The aim was to find the biaxial strain in the (110) plane at which the density of Al4CuRu (P4/mmm) reached 4.548 g/cm³ within 0.007 g/cm³. This was determined from PBEsol calculations in VASP. The grid of settings comprised -1.5, -0.75, 0, +0.75 and +1.5 % only.

The initial setting was 0 %, giving 4.602 g/cm³. The result was too high. It is known that stretching a crystal usually lowers its density. The search therefore moved to +1.5 %, and this run gave 4.534 g/cm³. The target lay between the results at 0 % and +1.5 %, so the next run was made at +0.75 %, between them. It gave 4.568 g/cm³. The search ended without a suitable setting. The results for the neighbouring settings +0.75 % and +1.5 % bracketed the target of 4.548 g/cm³, yet both lay outside the tolerance. Of the two, +1.5 % came closest, giving 4.534 g/cm³, and a straight line between them reached the target at roughly +1.19 %.